# Finding the pressure at which GeSnPb4 (P3m1) reaches a given density

At what pressure does the density of GeSnPb4 (P3m1) reach 7.58 g/cm³, to within 0.02 g/cm³? We answer this with calculations using r2SCAN in the unnamed code. Runs are available only at 0, 0.5, 1 and 1.5 GPa, and no intermediate settings may be used.

A first calculation at 0 GPa yields 7.52 g/cm³.

At this stage the value is too low. It is known that pressure raises the density, and so the setting 1 GPa should bring the value closer to the target. The run gives 7.73 g/cm³.

From a linear estimate through the last two runs, the target should lie near 0.29 GPa. The closest setting on offer is 0.5 GPa, which gives 7.63 g/cm³.

The settings 0 GPa and 0.5 GPa are neighbours among those available, and the target of 7.58 g/cm³ lies between their results, yet neither result falls within the tolerance. The closer of the two is 0.5 GPa, with 7.63 g/cm³. A straight line drawn between the two results would reach the target at about 0.27 GPa.